**Finding the biaxial strain in the (001) plane that gives Ag2PdSn (Pm) a chosen strain normal to the plane**

For Ag2PdSn (Pm) we are looking for the biaxial strain in the (001) plane that gives a strain normal to the plane of 3.0 %, with a tolerance of 0.3 %. The calculations use SevenNet-l3i5 in SevenNet 0.13.0. Keep in mind that runs are possible only at -2, -1, +1 and +2 %, and at no other setting.

Starting at +2 %, we get -2.3 %. The result is too low. It helps to recall that a crystal that is stretched in a plane usually gets thinner across it. Following that, we try -1 %, which gives 1.4 %. Putting a straight line through the last two results puts the target at roughly -2.3 %. The closest setting is -2 %, and there we get 3.0 %. That falls within the tolerance, so we are done.